**Si4Ge3Sn (P3m1): finding the share of Ge replaced by C that gives the wanted mean nearest-neighbour distance**

Using PBE in the unnamed plane-wave code, I searched for the share of Ge replaced by C at which Si4Ge3Sn (P3m1) has a mean nearest-neighbour distance of 2.43 Å, to within 0.02 Å. The available runs cover 0, 33.3, 50, 83.3 and 100 % and nothing in between.

I start at 33.3 % and get 2.32 Å.

The value is too low. With a single run I cannot tell the direction, so I make a second run at 0 %, which gives 2.44 Å.

That is close enough, so no further runs were needed.